At which biaxial strain in the (0001) plane does the density of SiGe2Sn (R3m) come to 4.78 g/cm³? The answer is found by calculations with MACE-MPA-0 in MACE 0.3.16. A deviation of up to 0.01 g/cm³ is accepted. Only the settings 0, +0.8, +1.6 and +2.4 % are available for runs.

The starting setting is +0.8 %. The calculated value there is 4.75 g/cm³.

The current value is too low. It is known that stretching a crystal usually lowers its density. The search therefore moves to 0 %, which gives 4.80 g/cm³.

Between 0 % and +0.8 % there is no further setting to try. The target of 4.78 g/cm³ falls between their two results, but both miss the tolerance. The best available setting is 0 %, which gives 4.80 g/cm³. A linear estimate puts the target at roughly +0.32 %.